The aim is a lattice parameter c of 16.969 Å (tolerance 0.007 Å) for MoB (I4_1/amd), to be reached by varying the pressure. Calculations use r2SCAN in VASP. The accessible settings are restricted to 0, 2, 4 and 6 GPa.

The first run, at 2 GPa, gives 16.953 Å.

The value obtained so far is too low. It is known that pressure usually shortens the lattice parameters, so the search moves to 0 GPa and obtains 16.987 Å.

Neither 0 GPa nor 2 GPa, which are neighbours in the set of available settings, reaches the target of 16.969 Å within the tolerance, although their results lie on opposite sides of it. 2 GPa gives the closest value, 16.953 Å. A linear estimate places the target at roughly 1.1 GPa.